Our task is to find the pressure at which V2CdO6 (Fm-3m) has a volume per atom of 11.52 Å³, within 0.05 Å³. We shall do this by running MACE-MPA-0 calculations in MACE. We are limited to a fixed set of settings here, namely 0, 5, 10, 15 and 20 GPa, so no other values can be chosen.

Starting at 15 GPa, we obtain 11.01 Å³.

At the moment the value is too low. It helps to recall that pressure lowers the volume per atom. Following this, we choose 5 GPa, and the result is 11.53 Å³.

That falls within the tolerance, and the search is complete.